Finding the share of Te replaced by Se that gives GaTe (single layer) the wanted lattice parameter b

Goal: find the share of Te replaced by Se that brings the lattice parameter b of GaTe (single layer) to 7.206 Å within 0.030 Å, using SevenNet-0 calculations in SevenNet. Runs are available only at 0, 25, 50, 75 and 100 %.

My first setting was 75 %, which gives 6.740 Å. The value is below the target. With only one point I cannot tell which way to move, so I ran a second calculation at 25 %, which gives 7.056 Å. A linear estimate from the last two points puts the target near 1 %. I ran the closest setting, 0 %, and got 7.198 Å. The result is within tolerance of the target, so no further runs are needed. Total: three runs.